Finding the strain along [100] under uniaxial stress that gives Ca2Li2SbAs (Pmm2) a chosen uniaxial stress

The aim here is to find the strain along [100] under uniaxial stress at which the uniaxial stress of Ca2Li2SbAs (Pmm2) reaches 0.758 GPa, to within 0.100 GPa. This was done with calculations using PBE in GPAW 26.7.0. Only a fixed set of settings was available for the calculations, namely -2.4, -1.2, +1.2 and +2.4 %, so the answer has to be one of these.

The first run, at −2.4 %, gives −1.352 GPa. It is known that more stretching needs more tensile stress. As the result up to this point was too low, this pointed towards −1.2 %, which gave −0.731 GPa.

A straight line through the last two runs reaches the target at about +1.7 %. The nearest available setting is +1.2 %, which gives 0.784 GPa. This is close enough to 0.758 GPa to meet the tolerance, and so the search ended.